**A search of crystals that contain niobium for a given volume per atom**

Which of 8 crystals that contain niobium has a volume per atom of 13.32 Å³, within 0.20 Å³? To find out, the volume per atom was calculated for one candidate after another with AM05 in VASP. Below is a table of the candidates with their mean atomic mass, which is already known.

| candidate | structure | mean atomic mass (u) |
|---|---|---|
| TiNbPC | P4/mmm | 46 |
| NbPbO3 | cubic perovskite | 70 |
| NbWMo2Si8 | I-4m2 | 58 |
| Ta3NbWMo3 | Cmm2 | 138 |
| SrNbSeO2 | P4/mmm | 58 |
| Zr2NbN3 | P-3m1 | 53 |
| NbBiSe4 | Cmmm | 103 |
| KNbO3 | cubic perovskite | 36 |

In earlier results for crystals that contain niobium, the mean atomic mass and the volume per atom mostly rise together, with a higher mean atomic mass going with a larger volume per atom, and this guided the choice. For the first candidate, Ta3NbWMo3, the volume per atom is 16.31 Å³. Since the result is too high, I moved to NbPbO3, whose mean atomic mass is lower at 70 u, and this gives 13.38 Å³. The result is within the tolerance of the target, which means this is the crystal being looked for. The search took two runs.